The minimum direct gap of AlN (wurtzite) should come to 2.79 eV, within 0.01 eV. Calculations in VASP with revTPSS show at which thickness of a film with (10-10) faces this happens. Structure relaxation precedes these calculations and uses PBEsol. Runs are possible only at 8.1, 10.8, 13.5 and 16.2 Å.

The first try uses 16.2 Å and yields 3.02 eV. The opening run takes an extreme setting. Its value comes out too high, so only the settings on one side stay in play. Next is 10.8 Å, which gives 2.89 eV. The last step helped but did not go far enough. We push on to 8.1 Å, which gives 2.78 eV. With this result inside the tolerance, the search ends. It takes three runs in all.